# A target density among crystals of three elements

Among 9 crystals of three elements, we look for one with a density of 7.07 g/cm³, to within 0.20 g/cm³. Calculations use rev-vdW-DF2 in Quantum ESPRESSO 7.5, one candidate per run.

For each candidate, the mean atomic mass is known in advance:

```
candidate	mean atomic mass (u)
CdGe2I6 (P-3m1)	113.2
NbWTe4 (Cm)	131.2
GeSnS2 (P4/nmm)	63.9
GePb4C3 (P3m1)	117.2
SnPbO2 (P2_1/m)	89.5
GeSnO2 (Cmc2_1)	55.8
HfSnO3 (R-3)	69.0
B3PN2 (Cm)	15.2
Bi3SbTe6 (Cm)	151.4
```

Among crystals of three elements, a higher mean atomic mass has mostly gone with a higher density in earlier results, and this guides which candidate we try.

Candidate one: NbWTe4. Result: 8.37 g/cm³. The value is above the target. A lower mean atomic mass is therefore sought, and SnPbO2 (89.5 u) is calculated next, giving 7.75 g/cm³. A linear estimate based on the last two results gives a mean atomic mass of about 43.8 u. The closest remaining candidate, GeSnO2 with 55.8 u, gives 5.63 g/cm³. Following a straight line through the last two points, we look for a mean atomic mass near 78.7 u. That leads to HfSnO3 (69.0 u), with a result of 6.56 g/cm³. The search ends here without a match. Going by the results so far and the rule that guided the search, the crystal we want should have a mean atomic mass between 69.0 u and 89.5 u, but none of the untried candidates falls in that range. The closest result came from HfSnO3, at 6.56 g/cm³.